It was to be determined at which biaxial strain in the (001) plane the in-plane stress of Al2CuPt (P2/m) comes to −9.35 GPa within 0.90 GPa. Calculations were performed with VASP at the PBEsol level. No runs can be carried out except at -3, -1.5, +1.5 and +3 %.

The first run, at +1.5 %, gave 4.05 GPa. So far the result is too high. It is known that more stretching needs more tensile stress. Accordingly, −3 % is chosen as the next setting, and −9.82 GPa is obtained. This lies within the tolerance, and the search is ended. By interpolation between the runs, exactly −9.35 GPa would be reached at about −2.85 %.